We searched among 12 crystals of space group P3m1 for one with a Fermi velocity of 1.741 ×10⁵ m/s, within 0.200 ×10⁵ m/s, calculating the Fermi velocity of one candidate at a time with PBE in CP2K. The structures used here had first been relaxed with a different method, PBEsol. The known mean atomic mass of each candidate is given below.

```
candidate  mean atomic mass (u)
TiWC                       81.2
HfNbCN                     74.4
NbMoSiC                    57.2
InAuPdSn                  134.2
AgRhRu2                   103.2
W2CO                       98.9
MnCrGeP                    52.6
MnCrBiP                    86.7
InCuAu2                   143.1
CoHgSeO                    88.6
CuIr                      127.9
NbAlMo                     71.9
```

For crystals of space group P3m1, earlier results indicated that a higher mean atomic mass mostly went with a higher Fermi velocity. We used this to choose among the candidates. For the first candidate, CuIr, the calculation gave 4.146 ×10⁵ m/s. The last value exceeded the target, so W2CO, with its lower mean atomic mass of 98.9 u, was calculated next, giving 2.930 ×10⁵ m/s. According to a straight line through the two latest points, the target corresponded to a mean atomic mass near 70.5 u. We chose NbAlMo, whose mean atomic mass of 71.9 u came closest, and obtained 4.205 ×10⁵ m/s. Against expectation, NbAlMo took the result further from the target. This showed that more than mean atomic mass was involved, and the search continued. Since the last result was too high, a candidate with a lower mean atomic mass was taken. For MnCrGeP (52.6 u), 1.875 ×10⁵ m/s was obtained. The value was close enough to 1.741 ×10⁵ m/s, and the search stopped with this crystal.